Out of 12 crystals that contain titanium, which one comes to a density of 7.584 g/cm³, within 0.200 g/cm³? We check the candidates one after another with RPBE in SIESTA.

Each candidate's mean atomic mass is known in advance, as the table shows:

```
candidate	structure	mean atomic mass (u)
TiNiSi	P-62m	44.88
TiTaCu2	Pmm2	88.98
Ti3Pb	P6_3/mmc	87.70
Hf2TiSnO8	Cm	54.30
Ti3PtSi4	Pm	56.38
TiWSi	P-62m	86.60
TiTaSi2	Cmmm	71.25
TiTaO4	Cmmm	48.80
Mg2TiSiO6	R3	22.06
HfTiNi2O6	R3	43.97
Sr2TiNbO6	P4/mmm	41.20
TiP	P6_3/mmc	39.42
```

Earlier results for crystals that contain titanium offer a useful guide: those with a higher mean atomic mass mostly have a higher density as well. The search begins with HfTiNi2O6, giving 6.538 g/cm³. The result is below the target, so we turn to a crystal with a higher mean atomic mass, namely Ti3PtSi4 (56.38 u), which gives 6.141 g/cm³. So Ti3PtSi4 went the wrong way. The rule of thumb does not always hold, and the mean atomic mass is only part of the picture. Since the value falls short, we look for a higher mean atomic mass and choose TiTaSi2, with 71.25 u. Its result is 7.549 g/cm³. This is the crystal we were looking for.